Thickness of a film with (311) faces as a control parameter for the surface energy of Ir (fcc)

For Ir (fcc), we look for the thickness of a film with (311) faces that gives a surface energy of 3.37 J/m², accepting a deviation of 0.01 J/m². The runs are done with the unnamed code at the PBEsol level. In this protocol, the allowed settings are fixed to 3.5, 6.9, 10.4 and 13.9 Å. Intermediate settings cannot be run.

The starting point is 10.4 Å, with a result of 3.34 J/m². The result lies below the target. Since one run gives no direction, we probe at 6.9 Å and get 3.32 J/m². The last step went the wrong way. We turn around and try 13.9 Å, on the other side. It gives 3.37 J/m². That is close enough to the target, and no further run is needed.